The aim is to find which of 12 crystals that contain hafnium has a bulk modulus of 60 GPa, to within 3 GPa. The bulk modulus is calculated with PBE+D3(BJ) in VASP, one candidate at a time. Values of the volume per atom for all candidates, obtained in earlier calculations, are collected in the table below.

| candidate | volume per atom (Å³) |
|---|---|
| HfPtSe2S2 (Pm) | 20.948 |
| HfTiCl8 (P2) | 26.170 |
| HfTe2 (CdI2 type) | 28.551 |
| ZrHf2Se3S3 (Cm) | 23.030 |
| Hf2SeS3 (P3m1) | 22.181 |
| ZrHf3P4I4 (P3m1) | 26.131 |
| HfO2 (P6_3mc) | 13.227 |
| ZrHf2SeS5 (Cm) | 22.099 |
| ZrHf4S10 (C2/m) | 21.573 |
| ZrHfI4Cl4 (P2) | 34.294 |
| Zr3HfP4I4 (P3m1) | 26.260 |
| HfSe2 (Pa-3) | 23.263 |

Previous work on crystals that contain hafnium shows that a larger volume per atom usually goes with a lower bulk modulus. Within crystals that contain hafnium, this serves as a guide when choosing which candidate to calculate.

Beginning with ZrHf3P4I4, the result is 33 GPa. This is too low, so the next candidate has a smaller volume per atom: HfPtSe2S2, with 20.948 Å³. It gives 42 GPa. Too low, so the search moves to a smaller volume per atom. HfO2, at 13.227 Å³, yields 76 GPa. Summary of the unsuccessful search: according to the rule used and the results to date, the required volume per atom lies between 13.227 Å³ and 20.948 Å³. No candidate left untried falls in that range. Closest value: 76 GPa, obtained for HfO2.